The target is a minimum direct gap of 1.478 eV, with a tolerance of 0.200 eV. We compute candidates from 15 crystals that contain silicon one after the other, using r2SCAN in VASP 6.6.1. A relaxation with PBE precedes these calculations and fixes the structures.

Each candidate comes with a known mean atomic mass, as listed here:

```json
[
  {"candidate": "Si2N2O", "structure": "Cmc2_1", "mean atomic mass (u)": 20.0},
  {"candidate": "RuSi", "structure": "P2_13", "mean atomic mass (u)": 64.6},
  {"candidate": "SnSiO4", "structure": "Pmmm", "mean atomic mass (u)": 35.1},
  {"candidate": "SnSiO4", "structure": "I4_1/amd", "mean atomic mass (u)": 35.1},
  {"candidate": "Si3CO8", "structure": "P3m1", "mean atomic mass (u)": 18.7},
  {"candidate": "Si3Ge3N8", "structure": "P-6", "mean atomic mass (u)": 29.6},
  {"candidate": "CdSi2GeO7", "structure": "C2", "mean atomic mass (u)": 32.1},
  {"candidate": "YAlSi2O7", "structure": "C2/m", "mean atomic mass (u)": 25.8},
  {"candidate": "Zr2SiGeO8", "structure": "Cmm2", "mean atomic mass (u)": 34.3},
  {"candidate": "SiGeSn2O8", "structure": "Pm", "mean atomic mass (u)": 38.8},
  {"candidate": "ZrSi3O8", "structure": "Fmm2", "mean atomic mass (u)": 25.3},
  {"candidate": "TiCdSi2O7", "structure": "C2", "mean atomic mass (u)": 29.9},
  {"candidate": "ZrHfSi2O8", "structure": "P2", "mean atomic mass (u)": 37.8},
  {"candidate": "TiSi3O8", "structure": "C2", "mean atomic mass (u)": 21.7},
  {"candidate": "SiC3", "structure": "R3m", "mean atomic mass (u)": 16.0}
]
```

Among crystals that contain silicon, a higher mean atomic mass has mostly gone together with a smaller minimum direct gap in earlier results, and the search makes use of this.

We start with TiSi3O8. The calculation gives 4.891 eV.

The result lies above the target. We move to a higher mean atomic mass and choose SiGeSn2O8 (38.8 u), which yields 1.834 eV.

Too high. Next comes RuSi, with a higher mean atomic mass of 64.6 u. We obtain 0.392 eV.

The search ends here without a match. The results so far and the search rule place the wanted mean atomic mass between 38.8 u and 64.6 u, but none of the untried candidates falls in that range. The closest value comes from SiGeSn2O8, at 1.834 eV.